## Selection from crystals of space group I4/mmm by maximum zone-centre phonon frequency without LO shift

Which of 15 crystals of space group I4/mmm has a maximum zone-centre phonon frequency without LO shift of 379.25 cm⁻¹, within 30.00 cm⁻¹? The maximum zone-centre phonon frequency without LO shift is calculated for one candidate at a time with PBEsol in VASP 6.6.1.

Earlier calculations give the volume per atom of each candidate:

```
candidate	volume per atom (Å³)
Sn3SeS2	24.49
NiIr2Si6	14.51
CaN2	12.42
Mn2TlS2	17.19
Lu2InN3	12.86
La2Hg	29.87
La2Bi	32.70
Y2Ti2S2O5	14.55
Al3Cu	14.80
V3Cu2	12.36
TiNb2CN2	10.37
Na3Cl2F	19.20
BeCu2S2	14.00
TaAs2	16.35
MgPb2SeS2	24.08
```

Trend from earlier results, limited to crystals of space group I4/mmm: larger volume per atom, mostly lower maximum zone-centre phonon frequency without LO shift. Candidates are picked accordingly. The search starts with CaN2, which gives 1568.79 cm⁻¹. Since the value is above the target, a candidate with a larger volume per atom follows: La2Hg, at 29.87 Å³. Result: 98.33 cm⁻¹. Joining the last two results by a straight line, the target corresponds to a volume per atom near 26.54 Å³. Next is Sn3SeS2, at 24.49 Å³, giving 170.16 cm⁻¹. Since the value is below the target, a candidate with a smaller volume per atom follows: MgPb2SeS2, at 24.08 Å³. Result: 266.47 cm⁻¹. This is too low, so the next candidate has a smaller volume per atom: Na3Cl2F, with 19.20 Å³. It gives 285.40 cm⁻¹. Too low. The next choice is Mn2TlS2, whose volume per atom is smaller at 17.19 Å³. It yields 391.89 cm⁻¹. This is the crystal that was looked for, after six runs.